Among 13 crystals that contain vanadium, one with a density of 7.86 g/cm³ within 0.30 g/cm³ is sought. PBE calculations in VASP, one candidate at a time.

Candidates and their known mean atomic mass:

```
candidate           mean atomic mass (u)
V2W (R-3m)                         95.24
VH4 (Im-3m)                        10.99
TaV (CsCl type)                   115.95
VSi2 (P6/mmm)                      35.70
V2MoS6 (P-31m)                     43.35
VCd (P4/mmm)                       81.68
V2Co (cubic Laves)                 53.61
VSi2 (Cmcm)                        35.70
VAl4N5 (C2/m)                      22.89
CsV3 (Cu3Au type)                  71.43
V2SiN2 (P-3m1)                     31.60
Zr2VSe3 (I4/mmm)                   78.38
V3Al13 (R32)                       31.47
```

In earlier results for crystals that contain vanadium, mean atomic masses and densities mostly rise together: a higher mean atomic mass usually means a higher density. This guides the choice. The first candidate, V3Al13, gives 3.35 g/cm³. Below the target, so a higher mean atomic mass is tried next. VCd, at 81.68 u, gives 8.03 g/cm³. Match found after two runs: this crystal meets 7.86 g/cm³ within tolerance.